**A chosen minimum direct gap sought among crystals of space group R3m**

Among 16 crystals of space group R3m, one with a minimum direct gap of 2.26 eV, within 0.08 eV, was to be found. Candidates were calculated one at a time with PBE in SIESTA. The crystal structures had been relaxed with PBEsol before these calculations were made.

Known values of the mean atomic mass for all candidates are listed below.

```
candidate   mean atomic mass (u)
Zn3Cd2SeS4                    63
GaAlN2                        31
ZrHf2GeO8                     54
TiSi3O8                       22
ZrHf2SiO8                     50
SiGe                          50
MgBe3Se2S2                    34
Zn4CdS5                       53
AlGaSbP                       62
AlAgPt3O8                     65
MgCdSeS                       62
RbLiTaNbO6                    46
Zn3AlInO6                     39
Y2AlInN4                      47
Sc2Zn3O6                      35
Zr2SnPbO6                     60
```

Earlier results for crystals of space group R3m show that those with a higher mean atomic mass mostly have a smaller minimum direct gap, and this was used to guide the choice of candidates.

1. The first calculation was done for Y2AlInN4 and gave a minimum direct gap of 1.35 eV.
2. Too low a result was obtained, and the next candidate, MgBe3Se2S2, was picked for its lower mean atomic mass of 34 u. Its result is 2.77 eV.
3. A straight line through the last two results puts the target at a mean atomic mass of about 39 u. Of the candidates left, Zn3AlInO6 comes nearest (39 u), and it gave 1.56 eV.
4. By a linear estimate through the last two results, the target lies at a mean atomic mass of about 36 u. Among the remaining candidates, Sc2Zn3O6 is closest, at 35 u, and gave 2.24 eV.

This crystal is therefore the one that was looked for, and the search was ended there.